The question is this. At what pressure does the Poisson's ratio of NbAs (I4_1md) reach 0.2787, within 0.0010? We answer it with PBEsol calculations in VASP. Bear in mind that the runs are limited to 0, 2.5, 5 and 10 GPa.

At 5 GPa, the starting point, the value is 0.2838. The value is above the target. To find out which way to move, we add a run at 10 GPa. This gives 0.2932. On a straight line through the last two results, the target lies at about 2.3 GPa. At 2.5 GPa, the nearest available setting, we get 0.2784. That lies within the tolerance. The search is complete after three runs.